What we want is the biaxial strain in the (001) plane at which Cu2ZnSnSe4 (I-4) has a volume per atom of 23.81 Å³, give or take 0.02 Å³. To find it, we run SevenNet-0 calculations in SevenNet. Here the choice is fixed in advance: a run is possible at -2.25, -1.5, -0.75 and 0 % and at no other setting.

First we try 0 %, which gives 23.92 Å³. Here is the reasoning. The value is too high, and stretching a crystal usually gives it more volume. Following that, we pick −1.5 % and get 23.70 Å³. A linear estimate from the last two runs points to about −0.75 %. Taking the nearest available setting, −0.75 %, we get 23.81 Å³. Close enough to 23.81 Å³, and the search ends after three runs.